Task: find the share of Se replaced by Te at which the formation energy of ZnCd3Se4 (P-43m) reaches -0.516 eV/atom, within 0.008 eV/atom. Calculations use SevenNet-0 in SevenNet 0.13.0. Calculations are restricted to the settings 0, 25, 50, 75 and 100 %.

The first run, at 100 %, gives -0.482 eV/atom.

Setting 75 % was chosen next. The first run, at the end of the available range, had given a value above the target, which leaves only settings on one side. The run with 75 % gives -0.516 eV/atom.

That meets the target of -0.516 eV/atom within the set tolerance, so no further runs are needed.